The aim here is to find the biaxial strain in the (010) plane at which the density of VW2CN2 (Cm) reaches 12.645 g/cm³, within 0.060 g/cm³. This is done with calculations using PBEsol in Quantum ESPRESSO. Calculations can only be carried out at the following settings: -3, -1.5, 0, +1.5 and +3 %.

A first run is made at 0 %, and it gives 13.202 g/cm³. Because stretching a crystal usually lowers its density, and the value at this point is too high, it makes sense to move to +3 %. This run gave 12.622 g/cm³. This is within the tolerance of the target, so the search ends here.